Goal: find the strain along [010] under uniaxial stress at which the transverse strain of TaAlO4 (Pbcn) reaches -0.60 %, within 0.06 %. Calculated with PBEsol in VASP. We can compute at -2, -1, +1 and +2 % and at no other settings.

Run 1, at -2 %, gives 0.59 %. -1 % is next, because a crystal that is stretched in one direction usually shrinks across it and the value so far is too high. It gives 0.29 %.

From a straight line through the last two results: about +2.0 %. Nearest setting, +2 %, gives -0.57 %. This meets the target of -0.60 %. Done after three runs.